For NiPd4Pt3Si8 (Pm), we seek the pressure that yields a mean nearest-neighbour distance of 2.378 Å to within 0.001 Å, by means of PET-OMAD-S calculations in UPET 0.3.1. Runs are available exclusively at 0, 3, 6, 9 and 12 GPa, and no intermediate settings were examined.

The search begins at 0 GPa, where the value is 2.398 Å.

The present value is too high. Because pressure usually brings the atoms closer together, the appropriate next setting is 3 GPa, and this yields 2.389 Å.

A linear estimate based on the last two runs places the target near 6.7 GPa. The closest setting available is 6 GPa, which yields 2.381 Å.

The direction of the last step was correct but its size too small. Continuing to 9 GPa gives 2.374 Å.

The target of 2.378 Å lies between the results for the adjacent settings 6 GPa and 9 GPa, yet neither falls within the tolerance. The closer of the two is 6 GPa, at 2.381 Å, and linear interpolation places the target at approximately 7.3 GPa.